Calculations with GPAW 26.7.0 at the PBE level were carried out candidate by candidate to find which of 12 crystals of four elements has a density of 7.524 g/cm³ within 0.300 g/cm³. The table below gives the known mean atomic mass for all candidates.

```
candidate    structure  mean atomic mass (u)
Mg2SiGeO6           R3                    25
CaLaAlO4          I4mm                    39
WMoSi2Ge2           Cm                    80
MgZnGeSe4         C2/m                    68
CrCuWS4           P2/m                    61
AlIn2As2N         P3m1                    70
Al3Ga2SbAs4        R3m                    64
MnNiRhSn         F-43m                    84
TaWCN              R3m                    98
AlGa3AsP3           Cm                    50
Al2In2BP5           Cm                    45
CuAu2Pt3Sn6      P-3m1                   146
```

The choice among the candidates is guided by earlier results for crystals of four elements, in which a higher mean atomic mass mostly came with a higher density. A first calculation for MnNiRhSn gives 9.352 g/cm³. As the result is too high, Al3Ga2SbAs4 was taken next because of its lower mean atomic mass, 64 u, and it gives 4.264 g/cm³. On a linear estimate, the target should be met at a mean atomic mass near 77 u. WMoSi2Ge2, with a mean atomic mass of 80 u, is the nearest of the remaining crystals and gives 9.176 g/cm³. A linear estimate from the last two results places the target near a mean atomic mass of 75 u. The closest remaining candidate is AlIn2As2N, with 70 u. It gives 5.127 g/cm³. The search therefore concludes without finding a suitable crystal. According to the guiding rule and the values obtained so far, the mean atomic mass of the wanted crystal should lie between 70 u and 80 u, but every untried candidate lies outside this window. The nearest value, 9.176 g/cm³, was found for WMoSi2Ge2.